**Progress on adjusting biaxial strain in the (0001) plane to bring the minimum optical phonon frequency of CrC (WC type) to a target value**

At which biaxial strain in the (0001) plane does CrC (WC type) reach a minimum optical phonon frequency of 567.7 cm⁻¹, within 2.0 cm⁻¹? We settle this with PBE calculations done in CP2K 2026.2. The calculations can be done at -3, -2, -1 and 0 % and at no other settings.

At 0 %, the starting point, the result is 541.3 cm⁻¹. The first run already used the setting at the end of the range, and its value came out too low. Only settings on one side remain, so the next run used -2 %, which gave 568.4 cm⁻¹. This result is inside the tolerance, so the search is complete. Interpolated between the calculated points, the value 567.7 cm⁻¹ is reached at roughly -1.95 %.